**Finding a crystal with a given shear modulus among crystals that contain tin**

Among 15 crystals that contain tin, we looked for one with a shear modulus of 123.2 GPa, allowing 4.0 GPa, and evaluated the candidates one by one with GFN1-xTB in tblite. Earlier calculations provide the volume per atom for the candidates, as summarised in the table.

\begin{tabular}{lr}
\hline
candidate & volume per atom (Å³) \\
\hline
Si5Ge3SnC3 (Pm) & 17.2 \\
Si6SnC (R3m) & 19.8 \\
Si2Ge3Sn (C222\_1) & 24.4 \\
Si7SnC8 (Pm) & 11.5 \\
Si5Sn (P2\_1/m) & 23.3 \\
Si3GeSn4 (Cm) & 27.4 \\
Si4Ge5Sn (I-4m2) & 24.0 \\
Si3Ge2Sn3 (R3m) & 26.4 \\
Si3Ge5Sn2C10 (C2) & 12.2 \\
Si5Ge3Sn2 (Cm) & 24.2 \\
Si8Ge3Sn (P3m1) & 23.3 \\
Si2GeSn3 (I-4m2) & 27.7 \\
Ge2Sn (P3m1) & 26.9 \\
Si3SnC4 (P3m1) & 11.8 \\
Si3Ge3SnC (Cm) & 20.3 \\
\hline
\end{tabular}

Since crystals that contain tin with a larger volume per atom have mostly shown a lower shear modulus in earlier results, the candidates are chosen with this in mind.

1. Starting with Si4Ge5Sn, we obtain 33.4 GPa.
2. As this falls short of the target, we moved to Si7SnC8, a crystal with a smaller volume per atom (11.5 Å³), which gives 125.2 GPa.

This is within the tolerance, so the crystal sought has been found after two runs.